**Finding the strain along [010] under uniaxial stress that gives SrSnO3 (Pnma) a desired volume per atom**

Suppose we need the volume per atom of SrSnO3 (Pnma) to be 13.74 Å³, within 0.01 Å³. Calculations with MACE-MPA-0 in MACE tell us which strain along [010] under uniaxial stress achieves this. Calculations are available only at the following settings: -1, 0, +1 and +2 %.

A first calculation at 0 % yields 13.72 Å³. The value so far is too low. Since stretching a crystal usually gives it more volume, the next setting to try is +1 %, which gives 13.78 Å³. No available setting reaches the target of 13.74 Å³ within the tolerance. The neighbouring settings 0 % and +1 % give results on either side of the target, but both fall outside it. The closest is 0 %, with 13.72 Å³. A straight line between the two results would reach the target at about +0.3 %.